# Finding the pressure that sets the lattice parameter a of Ca2TiCrO6 (P4/mmm)

The question is at which pressure the lattice parameter a of Ca2TiCrO6 (P4/mmm) reaches 3.7997 Å, within 0.0040 Å. Calculations with PBE in VASP answer it. Runs are available only at 0, 4, 8 and 12 GPa.

The first run, at 0 GPa, gives 3.8292 Å. The last result was too high. The next setting was chosen on the side indicated by a known effect. That effect is that pressure usually shortens the lattice parameters. With 4 GPa, the value is 3.8023 Å. The target of 3.7997 Å is reached within the tolerance. The search ends here after two runs.